We seek a crystal among 12 crystals of space group Immm with a Debye temperature of 683.67 K, within 20.00 K. The Debye temperature is computed for one candidate at a time. The calculations use PET-MAD-S 1.6 in UPET. The table gives the mean nearest-neighbour distance for each candidate. These values come from earlier calculations.

```
candidate,mean nearest-neighbour distance (Å)
Li4AgBr2Cl3,2.6205
Al2Pb,2.8766
Y3SeS2,2.7658
VPt2,2.6814
HfTi4N5,2.1240
Hf3CN2,2.2715
Cs3BrCl2,3.4973
Ti2VC3,2.1252
VPd2,2.6696
Sc2InN3,2.2430
Zr4Hf3N7,2.2595
Al2Sn,2.8665
```

Among crystals of space group Immm, a larger mean nearest-neighbour distance mostly goes with a lower Debye temperature. Earlier results show this. We use it to pick the next candidate.

The first candidate is Al2Pb. Its Debye temperature comes out as 166.19 K.

This is too low. So a crystal with a smaller mean nearest-neighbour distance comes next. That is HfTi4N5, with a mean nearest-neighbour distance of 2.1240 Å. It gives 688.81 K.

The result meets 683.67 K. So this crystal is the answer.